We look for the biaxial strain in the (110) plane that gives FeSi (P2_13) a mean nearest-neighbour distance of 2.231 Å, to within 0.003 Å, using PBEsol in VASP. The only settings we can calculate are -4.5, -3, -1.5 and 0 %.

The run at 0 % gives 2.260 Å. The value so far is too high. Since stretching a crystal usually moves its atoms apart, the next run moves to -3 %, which gives 2.230 Å. The result falls within the tolerance, and the search ends. For exactly 2.231 Å, interpolation between runs suggests about -2.90 %.